Out of 15 crystals that contain tungsten, we want the one with a Young's modulus of 217.32 GPa within 10.00 GPa. The Young's modulus comes from PET-MAD-S 1.6 calculations in UPET, done candidate by candidate. The following table collects the formation energy of the candidates from earlier calculations.

| candidate | formation energy (eV/atom) |
|---|---|
| HfW3N4 (C2/m) | -0.63 |
| WSiAs (P4/nmm) | -0.08 |
| W2MoSi5Ge (Cm) | -0.28 |
| TiNb3WC5 (R3m) | -0.60 |
| Zr2WMo3N6 (Cm) | -0.85 |
| ZrHf2W3N6 (P3) | -1.07 |
| RuWN2 (P6_3/mmc) | 0.03 |
| WP (wurtzite) | 0.17 |
| NbAl2WN4 (P3m1) | -0.96 |
| HfWSi4 (F222) | -0.30 |
| TaNbWC3 (I4mm) | -0.40 |
| WMo5N6 (C2/m) | -0.48 |
| TiNb5W2C4 (Pm) | -0.52 |
| TaW2Mo2C5 (P-6m2) | -0.25 |
| Ta2NbRu4W (P4mm) | -0.19 |

Among crystals that contain tungsten, a higher formation energy mostly goes with a lower Young's modulus, according to earlier results. This tells us where to look first.

First up is TaNbWC3, with a result of 333.70 GPa. Too high. The next candidate is WSiAs, with a higher formation energy of -0.08 eV/atom, and it gives 214.29 GPa. The result lies within the tolerance, so this crystal is the one we wanted.